This study searches for the biaxial strain in the (010) plane that brings the mean nearest-neighbour distance of CoNiSiGe (P2_1/m) to 2.283 Å, to within 0.001 Å, using PBEsol calculations in VASP. Only the settings -2, -1, 0, +1 and +2 % were available for the runs.

A first calculation at +2 % returns 2.287 Å. At this point the result is too high. It is known that stretching a crystal usually moves its atoms apart. This points the search toward 0 %, where the value is 2.280 Å. A linear estimate from the last two results places the target near +0.9 %, so the next run is at +1 %, the closest available setting. It yields 2.283 Å. This is within the tolerance of the target, so the search ends here.